# Finding the biaxial strain in the (001) plane that gives Ga4Sb3As (Cm) a chosen density

We want the density of Ga4Sb3As (Cm) at 5.058 g/cm³, within 0.010 g/cm³. Calculations with BLYP+D3 in SIESTA tell us which biaxial strain in the (001) plane achieves this. Here the calculation accepts only a few settings, namely -1, 0, +1 and +2 %.

We begin at −1 %, which gives 5.184 g/cm³. The value so far is too high. Since stretching a crystal usually lowers its density, we move to 0 %, which gives 5.116 g/cm³.

If we draw a straight line through the last two results, it hits the target near +0.9 %. At +1 %, the nearest setting, we obtain 5.051 g/cm³. That value lies close enough to the target, 5.058 g/cm³, and we stop after three runs.